**Worked exercise: setting the density of MnFeNi6 (Fm-3m) through the biaxial strain in the (001) plane**

For MnFeNi6 (Fm-3m), the question was which biaxial strain in the (001) plane would bring the density to 9.151 g/cm³, within 0.010 g/cm³. Runs with PBEsol in the unnamed code were made to settle it. The available settings were -2.25, -1.5, -0.75 and 0 %, and no calculations were made between or beyond them.

We began at 0 % and obtained 8.961 g/cm³. At this stage the value was too low. It is known that stretching a crystal usually lowers its density. The search therefore continued with -0.75 %, and the result was 9.023 g/cm³. Treating the last two results as lying on a straight line gave an estimate of about -2.30 %, so the next run was made at -2.25 %, yielding 9.155 g/cm³. The value was within the tolerance of the target, which ended the search.